## Crystals of three elements with a given maximum zone-centre phonon frequency without LO shift

Which of 8 crystals of three elements has a maximum zone-centre phonon frequency without LO shift of 387.23 cm⁻¹, within 20.00 cm⁻¹? The maximum zone-centre phonon frequency without LO shift is calculated with PET-MAD-S 1.6 in UPET, one candidate at a time. Earlier calculations provide the bulk modulus for all candidates, as shown here.

| candidate | bulk modulus (GPa) |
|---|---|
| Cd2Hg5Se7 (R3m) | 46.7 |
| Nb3CN2 (Immm) | 274.1 |
| HfNbN2 (P-6m2) | 238.0 |
| TaPtSi2 (Pmn2_1) | 161.6 |
| Ag4AsCl (R-3m) | 42.3 |
| Pb4CI4 (I4/mmm) | 33.8 |
| Ta3WC4 (Pm-3m) | 284.8 |
| Ti4Cu3Ag (Amm2) | 124.4 |

The candidates are crystals of three elements. Earlier results for crystals of three elements indicate that a higher bulk modulus mostly comes with a higher maximum zone-centre phonon frequency without LO shift, and this guides which candidate is tried.

The search begins with HfNbN2, whose maximum zone-centre phonon frequency without LO shift comes out at 667.18 cm⁻¹.

This is too high, so a crystal with a lower bulk modulus is next: Cd2Hg5Se7, with 46.7 GPa. It gives 185.50 cm⁻¹.

Linear estimate: a bulk modulus of about 126.8 GPa. The nearest remaining candidate, Ti4Cu3Ag (124.4 GPa), gives 312.21 cm⁻¹.

A linear estimate through the last two points gives a bulk modulus of about 170.4 GPa, so TaPtSi2, at 161.6 GPa, is next. It yields 377.85 cm⁻¹.

This crystal is the one that was looked for. No further candidates are checked.